Here's a search through 12 crystals that contain indium for a maximum zone-centre phonon frequency without LO shift of 298 cm⁻¹ (tolerance 20 cm⁻¹). Each maximum zone-centre phonon frequency without LO shift is an r2SCAN calculation in the unnamed plane-wave code, done one candidate at a time. The table below lists the mean nearest-neighbour distance of each candidate, as known from earlier calculations.

```
candidate	structure	mean nearest-neighbour distance (Å)
In4Sb3P	P-43m	2.697
LaIn2BiO6	R32	2.182
AlGaIn2Sb3As	Cm	2.608
In4SbAsP2	Pm	2.605
Sc5InN6	P2/m	2.240
KInTe2	I4/mcm	3.048
ScIn2BN4	P3m1	1.919
InN	Pa-3	2.130
InPt3	Cu3Au type	2.838
InSb	CsCl type	3.271
InAgS2	I4/mcm	2.641
In2Rh	antifluorite	2.737
```

For crystals that contain indium, earlier results suggest that those with a larger mean nearest-neighbour distance mostly have a lower maximum zone-centre phonon frequency without LO shift. That helps narrow down which candidate to try.

ScIn2BN4 comes first, at 1249 cm⁻¹. Since the result is above the target, I picked a crystal with a larger mean nearest-neighbour distance, KInTe2 with 3.048 Å, and got 187 cm⁻¹. A straight-line fit to the last two points suggests a mean nearest-neighbour distance of about 2.930 Å. That makes InPt3 (2.838 Å) the best remaining pick, and it comes out at 182 cm⁻¹. InPt3 went in the opposite direction to what the mean nearest-neighbour distance suggested, so the mean nearest-neighbour distance is only a rough guide. Since the result is below the target, I picked a crystal with a smaller mean nearest-neighbour distance, In2Rh with 2.737 Å, and got 164 cm⁻¹. In2Rh went in the opposite direction to what the mean nearest-neighbour distance suggested, so the mean nearest-neighbour distance is only a rough guide. Since the result is below the target, I picked a crystal with a smaller mean nearest-neighbour distance, In4SbAsP2 with 2.605 Å, and got 303 cm⁻¹. It's within the tolerance, so this is the one. Total: five runs.